**Biaxial strain in the (001) plane as a route to a target maximum zone-centre phonon frequency without LO shift in In2AsP (P-4m2)**

The biaxial strain in the (001) plane is varied until the maximum zone-centre phonon frequency without LO shift of In2AsP (P-4m2) comes to 301.6 cm⁻¹, within 0.8 cm⁻¹. The runs use PET-OMAD-S in UPET. Only -2.4, -1.2, 0, +1.2 and +2.4 % are possible as settings for the runs.

The first setting is 0 %, and it gives 296.9 cm⁻¹. This is below the target, and one run cannot tell which way to move. A second run at +2.4 % gives 290.1 cm⁻¹. A straight line through the last two runs reaches the target at about -1.7 %. The nearest available setting is -1.2 %, which gives 302.1 cm⁻¹. This result is close enough to the target, so no further run is needed.